At which biaxial strain in the (100) plane does the density of states near the Fermi level of NbMo (Cmmm) reach 0.662 states/eV per atom, within 0.007 states/eV per atom? Calculations with PBE in SIESTA are used to find out. Runs can be performed at -1.5, 0, +1.5 and +3 % and at no other settings.

The first run, at 0 %, gives 0.648 states/eV per atom. The result lies below the target. To learn which way to move, a second run is made at -1.5 %. It gives 0.627 states/eV per atom. A linear estimate from the last two results puts the target near +1.0 %. The closest setting available, +1.5 %, gives 0.683 states/eV per atom. No available setting reaches the target of 0.662 states/eV per atom within the tolerance. It lies between the results for the neighbouring settings 0 % and +1.5 %. The closer of these is 0 %, which gives 0.648 states/eV per atom. By linear interpolation, the target would be reached at about +0.6 %.

For reference, the runs are tabulated below in the sequence in which they were carried out.

| strain (%) | DOS within 0.2 eV of the Fermi level (states/eV per atom) |
|---|---|
| 0 | 0.648 |
| -1.5 | 0.627 |
| 1.5 | 0.683 |